To find the share of Co replaced by Ir at which AlCo (CsCl type) has a transverse speed of sound of 3.766 km/s (within 0.200 km/s), I did a series of PET-OMAD-S runs with UPET. We can run at 0, 33.3, 66.7 and 100 %, but not at anything in between or beyond those.

At 0 %, the starting point, the result was 4.244 km/s. The first run used a setting at one end of the range, and its result was too high. That leaves only the settings on one side, so I tried 66.7 % next, which gave 2.965 km/s.

Going by a straight line through the two most recent runs, the target should lie near 25 %. I used the nearest available setting, 33.3 %, which gave 3.353 km/s. None of the available settings gets within the tolerance. The target of 3.766 km/s sits between the results for 0 % and 33.3 %, adjacent settings, and the better of them is 33.3 % with 3.353 km/s. A linear interpolation suggests the target would be reached at about 18 %.